# Biaxial strain in the (0001) plane required for a given volume per atom in BiFeO3 (R3c)

The biaxial strain in the (0001) plane giving a volume per atom of 12.184 Å³ ± 0.040 Å³ for BiFeO3 (R3c) is sought. Runs are made with PBE in VASP. Runs are possible only at the following settings: -4.5, -3, -1.5 and 0 %.

Run 1, at 0 %: 12.426 Å³. Because stretching a crystal usually gives it more volume, and the value obtained so far is too high, the search was moved to -3 %. This run gave 11.886 Å³. The linear estimate is about -1.3 %. Nearest setting: -1.5 %. Result: 12.162 Å³. This falls within the tolerance, so no further settings were tried.

All runs are collected below in the order performed.

| strain (%) | volume per atom (Å³) |
|---|---|
| 0 | 12.426 |
| -3 | 11.886 |
| -1.5 | 12.162 |